This search varies the strain along [001] under uniaxial stress for Cd2WMoO8 (P2) until its uniaxial stress comes within 0.30 GPa of 1.80 GPa. Each run uses PBE in CP2K 2026.2. Runs are possible only at -2.4, -1.2, +1.2 and +2.4 %.

The first try uses -2.4 % and yields -3.30 GPa. The current result is too low. It is known that more stretching needs more tensile stress. This points to -1.2 %, which gives -1.65 GPa.

By a straight line through the two latest runs, the target falls at about +1.3 %. The closest setting, +1.2 %, yields 1.63 GPa. With this result inside the tolerance, the search ends. It takes three runs in all.

Here are the runs, listed in the order in which they were carried out.

```
strain (%)  uniaxial stress (GPa)
-2.4                        -3.30
-1.2                        -1.65
1.2                          1.63
```